### Locating a given volume per atom among crystals with the cubic perovskite structure

This record addresses the following question: which of 16 crystals with the cubic perovskite structure has a volume per atom of 22.42 Å³, within 1.00 Å³? The volume per atom is calculated for one candidate at a time with PBE in the unnamed plane-wave code.

Listed below is the mean atomic mass of each candidate, which is known beforehand.

| candidate | mean atomic mass (u) |
|---|---|
| ScBS3 | 30.4 |
| CsBH3 | 29.3 |
| PbTiO3 | 60.6 |
| HfCuSi3 | 65.3 |
| TaBeBi3 | 163.4 |
| KZnF3 | 32.3 |
| NaMgF3 | 20.9 |
| SrGaI3 | 107.6 |
| HfTiS3 | 64.5 |
| KSrBr3 | 73.3 |
| YTaSe3 | 101.4 |
| HgPbH3 | 82.2 |
| WSbSe3 | 108.5 |
| ZrHfS3 | 73.2 |
| KNbO3 | 36.0 |
| SrSnSe3 | 88.6 |

The choice of candidate is guided by earlier results for crystals with the cubic perovskite structure: where the mean atomic mass is higher, the volume per atom is mostly larger as well. Calculated first, KSrBr3 has a volume per atom of 42.87 Å³. As the result exceeds the target, the next candidate should have a lower mean atomic mass. NaMgF3, with 20.9 u, yields 12.37 Å³. A linear estimate from the last two results places the target near a mean atomic mass of 38.2 u. The closest remaining candidate is KNbO3, at 36.0 u, which yields 13.06 Å³. Since the result is below target, ZrHfS3 is chosen for its higher mean atomic mass of 73.2 u. It gives 22.96 Å³. This value lies within the tolerance, which identifies the crystal sought. The search stops after four runs.